The question here is which of 8 crystals of space group P1 has a formation energy of -0.580 eV/atom, within 0.050 eV/atom. The formation energy is calculated one candidate at a time with PBE+D3 in SIESTA. The table below lists the known mean atomic mass for each of the candidates.

```
candidate	mean atomic mass (u)
Si3GeAs4O2	49
Si2SnS2O4	34
Mg2Zn4CdSnO8	42
Si2SnS5O	39
Zn4Si2GeSnN8	39
AlInP6O18	24
SiGe3As4O2	58
Si2SnS3O3	35
```

Among crystals of space group P1, a higher mean atomic mass has mostly been found together with a higher formation energy in earlier results, so this helped decide which candidate to try next.

The first calculation is for SiGe3As4O2 and gives -0.437 eV/atom. The value is too high. The next choice is therefore Si3GeAs4O2, which has a lower mean atomic mass of 49 u, and its result is -0.595 eV/atom. This is within the tolerance of the target, so this crystal is the one that was looked for.